This record addresses the following question: at which strain along [110] under uniaxial stress does the volume per atom of BaNi2GeSn (I4mm) reach 22.224 Å³, within 0.006 Å³? The answer is determined by calculations with PET-OMat-S in UPET 0.3.1. The search is restricted to the computed settings, namely 0, +1, +2 and +3 %.

The run at 0 %, the first of the series, gives 22.152 Å³.

As stretching a crystal usually gives it more volume, and the value obtained so far was too low, the search continued with +2 %. The result was 22.221 Å³. The search therefore ends, having required two runs in total.